The target is a volume per atom of 19.539 Å³ for GaP (zinc blende), with a tolerance of 0.020 Å³. The setting varied is the biaxial strain in the (001) plane. Each run uses LDA in CP2K. Calculations are available only at -0.75, 0, +0.75 and +1.5 %.

The search starts at 0 %. The result is 19.713 Å³. A result that is too high calls for a change of setting. The change is chosen because stretching a crystal usually gives it more volume. -0.75 % is taken next. It yields 19.547 Å³. The target of 19.539 Å³ is reached within the tolerance. The search ends after two runs.